# Searching crystals that contain molybdenum for a wanted Young's modulus

Among 8 crystals that contain molybdenum, we look for a Young's modulus of 307.56 GPa. Anything within 10.00 GPa will do. The Young's modulus comes from PET-OMat-S calculations in UPET, done for one candidate after another.

Before we start, here is the volume per atom of each candidate, taken from earlier calculations.

```
candidate  structure  volume per atom (Å³)
ZrWMo2Si4       Pmm2                  15.9
Nb5Mo3           R32                  17.7
TaW2MoCN3       P3m1                  10.5
TaMo3CN           Cm                  12.6
AlRu2Mo      Heusler                  14.2
TaWMoN3           R3                  10.5
MoGe3          Pm-3n                  16.1
ZrMoCN          P3m1                  11.2
```

For crystals that contain molybdenum, past results show a trend. When the volume per atom is larger, the Young's modulus is mostly lower. We let this guide the search.

We begin with AlRu2Mo. Its calculated Young's modulus is 197.94 GPa. To bring the value up, the next candidate has a smaller volume per atom: TaMo3CN (12.6 Å³). The result is 217.23 GPa. With the result below the target, the search moved to ZrMoCN, whose volume per atom is smaller at 11.2 Å³, and obtained 339.80 GPa. So far, nothing fits. Our rule, applied to the results, narrows the volume per atom to the range from 11.2 Å³ to 12.6 Å³. We have no untried crystal in that range. The best we found was ZrMoCN, at 339.80 GPa.